### Target density for Li (bcc): search over share of Li replaced by Ag

At which share of Li replaced by Ag does the density of Li (bcc) reach 7.766 g/cm³, within 0.400 g/cm³? Calculations with PBE in SIESTA answer this. The available settings are 0, 25, 50 and 75 %. Runs at other settings are not possible.

The first run, at 50 %, gives 6.045 g/cm³. The value is too low. With only one run the direction is unknown, so the next run probes 25 % and gives 3.276 g/cm³. Drawing a straight line through the last two runs puts the target at about 66 %. The run at 75 %, nearest to it, gives 8.039 g/cm³. With this result inside the tolerance, the search for 7.766 g/cm³ is complete.